For 13 titanium-doped crystals that contain nitrogen, the task is to find one whose maximum gap near the Fermi level equals 0.281 eV within 0.040 eV, by calculating the maximum gap near the Fermi level of single candidates in VASP with PBEsol.

Earlier calculations provide the change in volume per atom for every candidate, as shown below.

| candidate | crystal structure | defect | change in volume (%) |
|---|---|---|---|
| Sc2AlInN4 | P2/m | Ti-doped, cell of 32 atoms | 0.385 |
| AlIn3N4 | P3m1 | Ti-doped, cell of 32 atoms | -0.936 |
| GaAl3N4 | Pm-3m | Ti-doped, cell of 32 atoms | 0.562 |
| AlGaIn2N4 | I-4 | Ti-doped, cell of 32 atoms | -0.820 |
| ScInN2 | P4/mmm | Ti-doped, cell of 32 atoms | -0.980 |
| Sc3AlInN5 | Cm | Ti-doped, cell of 30 atoms | -1.216 |
| Sc2AlN3 | Immm | Ti-doped, cell of 30 atoms | -1.578 |
| Sc3InN4 | I4/mmm | Ti-doped, cell of 32 atoms | -1.250 |
| YScInN3 | P3m1 | Ti-doped, cell of 24 atoms | -1.520 |
| YN | rock salt | Ti-doped, cell of 32 atoms | -2.309 |
| Sc2AlIn3N6 | P3m1 | Ti-doped, cell of 36 atoms | -1.029 |
| YSc2AlN4 | R3m | Ti-doped, cell of 32 atoms | -2.679 |
| Sc3GaIn2N6 | P3m1 | Ti-doped, cell of 36 atoms | -0.830 |

For titanium-doped crystals that contain nitrogen, earlier results indicate that the maximum gap near the Fermi level is mostly larger where the change in volume per atom is larger. The candidates are chosen on this basis.

1. Ti-doped GaAl3N4 was calculated first and yielded 2.642 eV.
2. To bring the value down, the search moved to a smaller change in volume per atom: Ti-doped YSc2AlN4, with -2.679 %, gave 0.269 eV.

With this result inside the tolerance, the search among the crystals was concluded after two runs.